At which strain along [1-100] under uniaxial stress does the minimum direct gap of W3MoTeSe7 (P3m1) reach 0.93 eV, within 0.01 eV? Calculations with rev-vdW-DF2 in Quantum ESPRESSO 7.5 answer this. Runs could be performed at 0, +1, +2 and +3 % and at no other settings.

The search begins at +3 %, which gives 0.82 eV. With the first run placed at the extreme end of the range and its result too low, the search could only move in one direction. +2 % was therefore tried next, giving 0.88 eV.

By a linear estimate from the last two runs, the target lies at about +1.2 %. At +1 %, the nearest setting available, the value is 0.93 eV. Since this is within the tolerance of the target value, the search was complete after three runs.